Target: a minimum direct gap of 6.96 eV within 0.10 eV, among 8 crystals of space group Pnma. Each candidate was calculated individually with PBEsol using CP2K. All crystal structures were relaxed beforehand with r2SCAN. The following table lists the known mean atomic mass of each candidate.

```
candidate,mean atomic mass (u)
LaInO3,60.3
GaSnBO4,37.6
LaYSe3,92.9
LaScSe3,84.2
NaMgF3,20.9
In2O3,55.5
SrZrO3,45.4
GaPbBO4,50.2
```

Within crystals of space group Pnma, earlier results link a higher mean atomic mass to a smaller minimum direct gap in most cases. The candidates were chosen on this basis. First, LaYSe3 was calculated. The result is 1.93 eV. Too low. Moving to a lower mean atomic mass, the next candidate is GaSnBO4 (37.6 u), which yields 3.06 eV. Since the value falls short of the target, NaMgF3 was taken next because of its lower mean atomic mass of 20.9 u. The result is 6.89 eV. The result matches the target of 6.96 eV within the tolerance, so this is the crystal sought.